## Finding a crystal of the right effective hole mass among crystals that contain magnesium

Among 14 crystals that contain magnesium, we look for one whose effective hole mass is 0.62 mₑ, allowing 0.03 mₑ. Each candidate's effective hole mass is calculated in turn using r2SCAN in Quantum ESPRESSO. The crystal structures had been relaxed beforehand with a different method, PBEsol.

Each candidate has already had its minimum direct gap calculated, and these earlier results are summarised below.

```
candidate          structure  minimum direct gap (eV)
MgCd2S3                 P3m1                      2.0
Mg3P2                  P-3m1                      2.4
CsMgF3      cubic perovskite                      8.0
MgS                rock salt                      4.7
MgZn2Cd3S6              P3m1                      1.9
MgMoN2              P6_3/mmc                      1.8
MgBeHgS3                P3m1                      1.6
MgHg3S4                   Pm                      0.5
MgZnHgS3                P3m1                      1.2
MgAl2C2                P-3m1                      3.4
La2MgTiO6             P4/mmm                      2.4
BaMg2P2                P-3m1                      2.1
MgO                rock salt                      5.5
MgS                   P6_3mc                      4.1
```

To decide which candidate to try, we rely on earlier results for crystals that contain magnesium, in which those with a larger minimum direct gap mostly also have a larger effective hole mass.

For the first candidate, MgHg3S4, the calculation gives 0.20 mₑ. As this falls short, the next choice is MgAl2C2, whose minimum direct gap of 3.4 eV is larger, and its result is 0.60 mₑ. The search is thus finished after two runs, since this crystal is the one we set out to find.